At which biaxial strain in the (0001) plane does AlAg (R-3m) have a density of 6.96 g/cm³, within 0.02 g/cm³? Calculations with LDA in SIESTA provide the answer. We cannot choose the setting freely, because runs are possible only at -1.2, 0, +1.2 and +2.4 %.

Our first run is at 0 %. It gives 7.08 g/cm³.

As stretching a crystal usually lowers its density, and the present value is too high, the search moves towards +1.2 %. With this setting we obtain 6.97 g/cm³.

Since this lies within the tolerance, no further runs are needed. In total the search took two runs.